Which biaxial strain in the (001) plane gives Si2N2O (Cmc2_1) a minimum direct gap of 5.007 eV, to within 0.010 eV? This is determined by calculations with PBE in Quantum ESPRESSO. The available settings are -0.5, 0, +0.5 and +1 %, and runs at any other setting are not possible.

The search begins at 0 %, which gives 4.931 eV. This is below the target. One run does not show which way to go, so a second run is made at −0.5 %. It gives 5.002 eV. That meets the target of 5.007 eV. Search complete.